## Looking through crystals of space group P-4m2 for the right volume per atom

Goal: find a crystal among 13 crystals of space group P-4m2 with a volume per atom of 26.0 Å³ ± 1.0 Å³. Each candidate gets its own SevenNet-0+D3(BJ) run in SevenNet. The mean atomic mass is already known for each candidate:

```
candidate	mean atomic mass (u)
ZnBeTe2	82.40
Nb2Co2SnPb	104.93
Rb4Al3GaO8	38.78
CuAgBr2	82.81
LuNbO4	55.31
In2BiSb	140.09
CuAgCl2	60.58
In4BiSb3	129.19
GaAlN2	31.18
AlInAs2	72.91
AlInBi2	139.94
GaInSb2	107.02
In4Sb3P	106.94
```

For crystals of space group P-4m2, previous results show the volume per atom is mostly larger where the mean atomic mass is higher. We use this to pick the next candidate.

The first run is for In4BiSb3: 35.9 Å³. That's too high, so next is a crystal with a lower mean atomic mass: ZnBeTe2, at 82.40 u. It gives 24.8 Å³. A straight line through the last two results puts the target at a mean atomic mass of about 87.46 u. Among the remaining candidates, CuAgBr2 comes nearest, at 82.81 u. It gives 25.6 Å³. So CuAgBr2 it is, with 25.6 Å³, close enough to 26.0 Å³. That took three runs.